In this exercise, the pressure is varied until the lattice parameter c of InCu3Ag2Sn2 (Pm) equals 6.423 Å within 0.006 Å. The values are calculated with r2SCAN using VASP. Calculations are available only at the following settings: 0, 1.5, 3 and 4.5 GPa.

At 0 GPa, the initial run gives 6.464 Å. As the value found so far is too high and pressure usually shortens the lattice parameters, the search continues with 1.5 GPa. The result at this setting is 6.422 Å. The result is within the tolerance, so the target of 6.423 Å is met and no further runs are needed. By interpolation between the runs, a value of precisely 6.423 Å would be expected at about 1.46 GPa.